The question addressed by these PBEsol calculations in GPAW 26.7.0 is at which biaxial strain in the (0001) plane the volume per atom of Si3Ge (R3m) equals 20.417 Å³, within a tolerance of 0.080 Å³. Runs can be performed at -2.4, -1.2, 0, +1.2 and +2.4 %, and at no settings in between.

We start at 0 %, where the calculation yields 20.769 Å³. At this point the result is too high. It is known that stretching a crystal usually gives it more volume. This points the search toward −1.2 %, where the value is 20.385 Å³. That value is close enough to the target of 20.417 Å³, and no further runs are needed.